**Tuning the density of SrHfRu4Si4 (C2/m) by biaxial strain in the (010) plane**

This run series determines the biaxial strain in the (010) plane at which the density of SrHfRu4Si4 (C2/m) reaches 7.913 g/cm³, within 0.010 g/cm³. Each run is a PBEsol calculation in VASP. Runs are possible only at the following settings: -1.6, -0.8, 0, +0.8 and +1.6 %.

Run one uses −1.6 %. It yields 8.193 g/cm³. The value so far is too high. Since stretching a crystal usually lowers its density, the next setting is taken from the side this points to. That setting is −0.8 %. It gives 8.120 g/cm³. The linear estimate through the two latest points is +1.47 %. Rounded to an available setting, this is +1.6 %. The calculation there gives 7.913 g/cm³. This meets the tolerance. The workflow ends the search.